## Determination of the biaxial strain in the (001) plane at which GaAs (zinc blende) attains a prescribed Debye temperature

The aim is to find the biaxial strain in the (001) plane that brings the Debye temperature of GaAs (zinc blende) to 324.7 K, within 0.7 K. This is done by a sequence of calculations with PBEsol in Quantum ESPRESSO. The settings open to calculation are restricted to 0, +1.5, +3 and +4.5 %.

The search is begun at +1.5 %, where 329.6 K is obtained. This value is too high. Since a single run does not show in which direction to proceed, a second run is made at 0 %. It gives 332.7 K. A straight line drawn through the last two points meets the target at about +3.9 %. The next run is carried out at the nearest available setting, +4.5 %, with the result 319.0 K. A straight line through the last two runs reaches the target at about +2.6 %. The nearest available setting is +3 %, which gives 324.5 K. The deviation from the target of 324.7 K is within the tolerance, so the search stops here, after four runs in all.